Adjusting biaxial strain in the (001) plane to reach a chosen density in NaMgAs (P4/nmm)

Target: a density of 3.066 g/cm³ for NaMgAs (P4/nmm), within 0.008 g/cm³. To get there, the biaxial strain in the (001) plane is changed and each run is calculated in VASP 6.6.1 with PBEsol. The available settings are -2, -1, 0, +1 and +2 %, and no others can be run.

The first setting tried is +2 %, which gives 2.898 g/cm³.

Stretching a crystal usually lowers its density. With the value too low, that points to 0 % as the next setting. Result: 2.978 g/cm³.

Drawing a straight line through the two latest results points to roughly -2.2 %. At -2 %, the nearest setting, the value is 3.065 g/cm³.

Close enough to 3.066 g/cm³. Stopped after three runs.